### Identifying a crystal of suitable volume per atom among crystals that contain lithium

Among 12 crystals that contain lithium, the aim is to find one whose volume per atom equals 10.919 Å³ to within 0.500 Å³. Candidates are calculated one after another with PW91 in SIESTA.

The candidates and their known mean atomic mass are listed in the table below.

| candidate | mean atomic mass (u) |
|---|---|
| Sr3LiSbO6 (R-3c) | 44.32 |
| LiCr4SbO8 (I-4m2) | 33.19 |
| Li2SiPb (P6_3/mmc) | 62.29 |
| Ca2LiGaO4 (P4/mmm) | 27.60 |
| Sr3LiNbO6 (R-3c) | 41.70 |
| LiSbSe2 (P2_1/m) | 71.66 |
| Li2Sc (I4/mmm) | 19.61 |
| LiAg5F6 (P-3m1) | 55.02 |
| LiMg (CsCl type) | 15.62 |
| Li2SnN2 (P-3m1) | 32.12 |
| LiBO2 (P2_1/c) | 12.44 |
| Li4H3BrO3 (P2_1/m) | 14.43 |

Among crystals that contain lithium, a higher mean atomic mass mostly goes with a larger volume per atom, according to earlier results. The search makes use of this.

The search starts with LiAg5F6, whose volume per atom comes out as 13.982 Å³. Too high a value calls for a lower mean atomic mass, so Sr3LiSbO6 (44.32 u) follows. It gives 14.565 Å³. With Sr3LiSbO6, the result moved away from the target. The mean atomic mass is therefore not all that counts, and further candidates are needed. Because the result is too high, Li2SnN2 is calculated next. Its mean atomic mass of 32.12 u is lower, and it yields 10.631 Å³. With this result the search for a crystal matching 10.919 Å³ is complete.